This section determines, by calculation with PBE in the unnamed code, the pressure that gives ZrSi2 (Cmcm) a density of 5.03 g/cm³ to within 0.03 g/cm³. At settings other than -2, -1, 0, 0.9, 2.1, 4.5, 9, 15 and 30 GPa, no runs could be done.

Starting at 0 GPa, one obtains 4.86 g/cm³. It is known that pressure raises the density. With the current value too low, the search therefore moves to 2.1 GPa, where the result is 4.94 g/cm³. A linear estimate from the last two results places the target near 4.46 GPa. The run is made at 4.5 GPa, the closest available setting, and yields 5.02 g/cm³. Since this value satisfies the tolerance, the search terminates after three runs.